We require a crystal, from 14 sheets that contain tin, whose band gap is 4.24 eV (tolerance 0.07 eV). Each candidate is calculated in turn with VASP at the r2SCAN+D3(BJ) level.

The table below lists the mean nearest-neighbour distance of every candidate, as obtained in earlier calculations.

```json
[
  {"candidate": "ZrSnS4", "form": "2 layers", "mean nearest-neighbour distance (Å)": 2.5543},
  {"candidate": "HgSnSe2", "form": "2 layers", "mean nearest-neighbour distance (Å)": 2.6767},
  {"candidate": "TiSnTe2Se2", "form": "single layer", "mean nearest-neighbour distance (Å)": 2.6656},
  {"candidate": "NbSnSe4", "form": "single layer", "mean nearest-neighbour distance (Å)": 2.6272},
  {"candidate": "ZrHfSn2S8", "form": "single layer", "mean nearest-neighbour distance (Å)": 2.5371},
  {"candidate": "ZrSn3S8", "form": "single layer", "mean nearest-neighbour distance (Å)": 2.5634},
  {"candidate": "HfSnSe4", "form": "single layer", "mean nearest-neighbour distance (Å)": 2.6797},
  {"candidate": "PtSnS4", "form": "single layer", "mean nearest-neighbour distance (Å)": 2.4228},
  {"candidate": "Pt2Sn2SeS7", "form": "single layer", "mean nearest-neighbour distance (Å)": 2.4513},
  {"candidate": "ZrPtSn2Se8", "form": "single layer", "mean nearest-neighbour distance (Å)": 2.5992},
  {"candidate": "ZrTi2Sn2Se10", "form": "2 layers", "mean nearest-neighbour distance (Å)": 2.6091},
  {"candidate": "Hf4TiSnS12", "form": "single layer", "mean nearest-neighbour distance (Å)": 2.5044},
  {"candidate": "SnF4", "form": "4 layers", "mean nearest-neighbour distance (Å)": 1.9521},
  {"candidate": "Zr2PtSnS8", "form": "single layer", "mean nearest-neighbour distance (Å)": 2.4702}
]
```

Past results for sheets that contain tin suggest that a larger mean nearest-neighbour distance mostly means a smaller band gap, and this is used to guide the search. We began with HgSnSe2, which gives 0.00 eV. This is below the target, so a crystal with a smaller mean nearest-neighbour distance was chosen next: SnF4, whose mean nearest-neighbour distance is 1.9521 Å. It gives 4.20 eV. The result lies within tolerance of the target of 4.24 eV, so the search closes with this crystal.